We search 10 crystals of two elements for a density of 10.6 g/cm³, within 0.3 g/cm³, calculating one candidate at a time with AM05 in VASP.

The table below gives the mean atomic mass of each candidate, which is already known.

| candidate | structure | mean atomic mass (u) |
|---|---|---|
| CO2 | I-42d | 15 |
| In2Au | antifluorite | 142 |
| GaP | zinc blende | 50 |
| CdS | wurtzite | 72 |
| RhO2 | fluorite | 45 |
| NiO | rock salt | 37 |
| ScTe | NiAs type | 86 |
| Cu3N | ReO3 type | 51 |
| InPd | CsCl type | 111 |
| BN | zinc blende | 12 |

To decide which candidate to try, we rely on earlier results for crystals of two elements, in which those with a higher mean atomic mass mostly also have a higher density.

We start with GaP and obtain a density of 4.2 g/cm³. The result is too low, so we pick InPd, which has a higher mean atomic mass of 111 u. Its calculation gives 10.7 g/cm³. For InPd we obtain 10.7 g/cm³, close enough to 10.6 g/cm³, so the search is complete after two runs.